Strain along [010] under uniaxial stress and the minimum direct gap of MgSiO3 (Cmcm)

The question addressed here is at which strain along [010] under uniaxial stress the minimum direct gap of MgSiO3 (Cmcm) comes to 5.104 eV within 0.020 eV. Calculations with PBEsol+D3(BJ) in GPAW provide the answer. All structures had been relaxed with r2SCAN prior to the calculations reported here. Runs can be carried out at -1, 0, +1 and +2 %, and at no other setting.

The search begins at +2 %, where the result is 4.851 eV. The value from the first run, made at the end of the available range, is too low. The search accordingly moves to the settings that remain on one side, beginning with 0 %, which gives 5.060 eV. The last step did not go far enough, so −1 % follows, with a result of 5.153 eV. Between the neighbouring settings −1 % and 0 % the result passes the target of 5.104 eV, yet neither value is within the tolerance. The best available approximation is 0 %, which gives 5.060 eV. Linear interpolation places the target at roughly −0.5 %.